To answer at which pressure the lattice parameter c of Si3Ge (R3m) reaches 18.77 Å within 0.01 Å, runs with LDA in CP2K are carried out. Only the settings 0, 1, 2, 3 and 4 GPa were available for the runs.

A first run is made at 0 GPa and gives 18.82 Å. It is known that pressure usually shortens the lattice parameters. With the present value too high, the next run therefore uses 2 GPa, which yields 18.69 Å. A straight line through the last two runs reaches the target at about 0.8 GPa. The nearest available setting is 1 GPa, and it gives 18.75 Å. Neither of the adjacent settings 0 GPa and 1 GPa meets the tolerance, although the target of 18.77 Å lies between their results. The closest result belongs to 1 GPa, with 18.75 Å. A linear estimate between the two puts the crossing at roughly 0.7 GPa.